Here the goal is a band gap of 2.2 eV, to within 0.1 eV, and the candidates are 11 crystals that contain rubidium. Using rSCAN in VASP, we calculate them one at a time.

The mean atomic mass of every candidate is already known:

\begin{tabular}{lr}
\hline
candidate & mean atomic mass (u) \\
\hline
Rb2CO3 (P6\_3/mcm) & 38 \\
Rb2TaNbO6 (Fm-3m) & 54 \\
RbTaN2 (R-3m) & 74 \\
RbCdBr3 (P6\_3/mmc) & 88 \\
RbBiS2 (R-3m) & 90 \\
RbCdSb (P4/nmm) & 107 \\
Rb2InAgF6 (Fm-3m) & 51 \\
Rb2PdC2 (P-3m1) & 60 \\
RbO (Immm) & 51 \\
RbCdBr3 (P6\_3mc) & 88 \\
RbCdBr3 (cubic perovskite) & 88 \\
\hline
\end{tabular}

The choice is guided by a pattern seen earlier in crystals that contain rubidium. Those whose mean atomic mass is higher mostly have a smaller band gap.

1. We start with Rb2TaNbO6, which comes out at 2.0 eV.
2. Since the value falls short, we look for a lower mean atomic mass and choose RbO, with 51 u. Its result is 2.3 eV.

This crystal fits the target of 2.2 eV, and the search ends here.